Which of 8 crystals of two elements has a minimum direct gap of 2.915 eV, within 0.200 eV? To find out, the minimum direct gap was calculated for one candidate after another with HSE06 in the unnamed code. The crystal structures had already been relaxed with r2SCAN before these calculations were done.

The mean atomic mass was already available for all the candidates and is listed below.

\begin{tabular}{lrr}
\hline
candidate & structure & mean atomic mass (u) \\
\hline
CaTe & NiAs type & 83.84 \\
HfO2 & Pca2\_1 & 70.16 \\
GaAs & zinc blende & 72.32 \\
In2S3 & P-3m1 & 65.16 \\
ZrO2 & P2\_1/c & 41.07 \\
BAs & zinc blende & 42.87 \\
CN & Pnnm & 13.01 \\
AlAs & zinc blende & 50.95 \\
\hline
\end{tabular}

For crystals of two elements, earlier results suggest that a higher mean atomic mass usually goes with a smaller minimum direct gap. This trend helped to decide which candidate to try next.

The calculation for CN, the first candidate, gives 6.068 eV. Since the result is too high, I moved to BAs, whose mean atomic mass is higher at 42.87 u, and this gives 4.106 eV. A linear estimate based on the last two results suggests a mean atomic mass of about 61.00 u. Of the remaining crystals, In2S3 (65.16 u) lies nearest to this, and its result is 1.986 eV. Based on a straight line through the last two results, the mean atomic mass needed is about 55.39 u. The closest remaining candidate is AlAs (50.95 u), giving 2.884 eV. The result is within the tolerance of the target, which means this is the crystal being looked for. The search took four runs.